The task is to find which of 12 crystals with the rock-salt structure has a Fermi velocity of 2.263 ×10⁵ m/s, within 0.300 ×10⁵ m/s. We calculate the Fermi velocity for one candidate at a time with LDA in CP2K. Here are the volumes per atom of the candidates, all from earlier calculations.

```
candidate  volume per atom (Å³)
VB                         9.32
NiI                       18.94
LaBi                      34.52
ZnTe                      22.31
ZrSb                      23.63
CdSe                      21.90
AgF                       13.92
ZnSe                      17.91
HgSe                      22.28
FeTe                      19.23
YS                        19.70
InAs                      22.18
```

Earlier results for crystals with the rock-salt structure show that those with a larger volume per atom mostly have a higher Fermi velocity. We use this to guide the choice.

1. The first candidate is CdSe, and its Fermi velocity comes out as 4.547 ×10⁵ m/s.
2. We are above the target. The next crystal, AgF, has a smaller volume per atom (13.92 Å³) and gives 2.239 ×10⁵ m/s.

With this result, the crystal we were after has been found.